Among 12 films with (010) faces that contain selenium, a crystal with a surface energy of 0.490 J/m², to within 0.008 J/m², was sought. Candidates were calculated one after another with PET-MAD-S 1.6+D3(BJ), using UPET.

Earlier calculations had already provided the mean nearest-neighbour distance for each candidate, as shown below.

```
candidate        crystal structure    film  mean nearest-neighbour distance (Å)
Sb2Te2Se(010)                 C2/m   8.4 Å                                 2.69
Zn3SeS2(010)                  Imm2  11.6 Å                                 2.30
AlGaSe3(010)                    Cm   7.6 Å                                 2.37
Cd2HgTe2Se(010)               Imm2   9.2 Å                                 2.70
Cd5Se2S3(010)                   Cm   8.4 Å                                 2.51
ZnCdSeS(010)                Pmc2_1  21.1 Å                                 2.41
Zn4TeSeS2(010)                  Cm   4.0 Å                                 2.31
ZrHfSe4(010)                P2_1/m   4.0 Å                                 2.56
Zn3TeSeS(010)                   Cm   8.2 Å                                 2.36
Cd4SeS3(010)                    Cm   8.5 Å                                 2.49
CdHg4TeSe4(010)               Imm2   4.5 Å                                 2.61
Cd4HgTe4Se(010)               Imm2  11.4 Å                                 2.74
```

For films with (010) faces that contain selenium, previous results indicated that the mean nearest-neighbour distance and the surface energy mostly moved in opposite directions, those with a larger mean nearest-neighbour distance having a lower surface energy. This informed the selection.

Starting with ZnCdSeS(010), the calculation gave 0.559 J/m². Being too high, the result led to the choice of Cd4SeS3(010), a crystal with a larger mean nearest-neighbour distance of 2.49 Å, which yielded 0.499 J/m². A straight line through the last two results put the target at a mean nearest-neighbour distance of about 2.50 Å. Of the candidates left, Cd5Se2S3(010) came nearest, at 2.51 Å, and it gave 0.522 J/m². The outcome for Cd5Se2S3(010) did not follow the rule of thumb, showing that the mean nearest-neighbour distance was only a partial guide, and the search continued. To lower the result, a candidate with a larger mean nearest-neighbour distance was selected, namely ZrHfSe4(010) (2.56 Å). It gave 0.491 J/m². The search concluded with ZrHfSe4(010), whose value of 0.491 J/m² met the target.